Films that contain tellurium screened by electron affinity

Which of 10 films that contain tellurium has an electron affinity of 3.91 eV, within 0.04 eV? We calculate the electron affinity with PBEsol in Quantum ESPRESSO 7.5, one candidate at a time. Earlier calculations provide the band gap of all candidates, listed here.

```
candidate         crystal structure   film  band gap (eV)
Zn4HgTe5(11-20)                 R3m  8.7 Å          1.417
Zn5Te3Se2(11-20)                R3m  4.2 Å          2.383
TeO2(001)                  P4_32_12  9.3 Å          2.434
KMo3Te3(0001)                P6_3/m  9.1 Å          0.245
SnPb4Te5(11-20)                R-3m  4.5 Å          0.943
Zn2TeS(11-20)                  P3m1  8.1 Å          1.987
Cd3Hg2Te5(100)                I-4m2  9.2 Å          0.926
Cd2TeSe(11-20)                  R3m  4.5 Å          1.908
Zn5TeSeS3(010)                 Imm2  7.9 Å          1.495
HgPbTeS(11-20)                  R3m  7.2 Å          1.119
```

Among films that contain tellurium, a larger band gap has mostly gone with a smaller electron affinity in earlier results. This guides which candidate to try next.

Starting with Zn5Te3Se2(11-20), we obtain 3.12 eV. The result lies below the target, so we pick HgPbTeS(11-20), whose band gap of 1.119 eV is smaller. Its result is 3.92 eV. This crystal therefore meets the target of 3.91 eV, and the search is complete.